Which shear strain between [100] and [010] brings the minimum direct gap of LuAlO3 (Imma) to 4.48 eV, within 0.01 eV, can be answered with PBEsol calculations in CP2K, and that is what was done here. Only 0, +1.5, +3 and +4.5 % are available as settings for the runs.

The first run, at 0 %, gives 4.45 eV. The first run used the setting at the very end of the range, and its result was too low, so the search continued with the settings on the only side left, beginning with +3 %. It gave 4.48 eV. That is within the tolerance of the target, so the search stops here.